This search goes through 11 crystals that contain nickel, calculating one elastic constant C13 at a time with PBE in the unnamed code, until one comes within 3 GPa of 15 GPa.

We start from the volume per atom of each candidate, which earlier calculations have already provided:

| candidate | structure | volume per atom (Å³) |
|---|---|---|
| CaNi5 | P6/mmm | 13.84 |
| Ti2InNi2P | R3m | 15.74 |
| Fe2Ni9Pt | P-3m1 | 11.53 |
| NiCu3Pt2 | P-3m1 | 13.27 |
| MnNiO3 | R-3 | 9.45 |
| NiPtF6 | R-3 | 12.74 |
| Ni3SnPbS2 | R-3m | 17.65 |
| Rb2NiO2 | I4/mmm | 23.74 |
| Fe3Co2Ni | P-3m1 | 11.54 |
| NiSnPF | P4/mmm | 17.43 |
| Zn2NiO3 | P-3m1 | 9.87 |

For crystals that contain nickel, a larger volume per atom has mostly gone together with a lower elastic constant C13 in earlier results, and this helps us decide which candidate to try.

The first candidate is MnNiO3, with an elastic constant C13 of 125 GPa.

That is too high. Moving to a larger volume per atom, we take Rb2NiO2, whose volume per atom is 23.74 Å³. Its result is 16 GPa.

With a result this close to 15 GPa, this crystal is the answer, found after two runs.